### Selecting crystals of space group P-42m by band gap

This entry searches 13 crystals of space group P-42m for a band gap of 1.45 eV within 0.20 eV. Each candidate is calculated in turn with LAK in VASP. The table lists the volume per atom of every candidate, taken from earlier calculations.

```
candidate   volume per atom (Å³)
ZrHf2NbO8                 11.374
LiTaCu2S4                 23.447
Ga4Sb2AsP                 26.280
ZrHf2TiO8                 10.973
ZrHf2SiO8                 10.604
In4SbAsP2                 29.973
ZrHf2GeO8                 10.902
Li2VCuS4                  23.736
LiVCu2S4                  21.987
LiTaCu2Se4                25.834
Ga4SbAs2P                 24.762
LiTaCu2Te4                30.728
ZrHf2MoO8                 11.104
```

Among crystals of space group P-42m, a larger volume per atom has mostly gone with a smaller band gap in earlier results. The choice of the next candidate relies on this, within crystals of space group P-42m only.

A first calculation for Ga4Sb2AsP yields 0.41 eV.

The result falls short of the target. Next is LiTaCu2S4, whose volume per atom is smaller at 23.447 Å³, and it gives 2.10 eV.

Linear estimate: a volume per atom of about 24.537 Å³. The nearest remaining candidate, Ga4SbAs2P (24.762 Å³), gives 0.66 eV.

A linear estimate through the last two points gives a volume per atom of about 24.041 Å³, so Li2VCuS4, at 23.736 Å³, is next. It yields 1.54 eV.

This crystal is the one that was looked for. No further candidates are checked.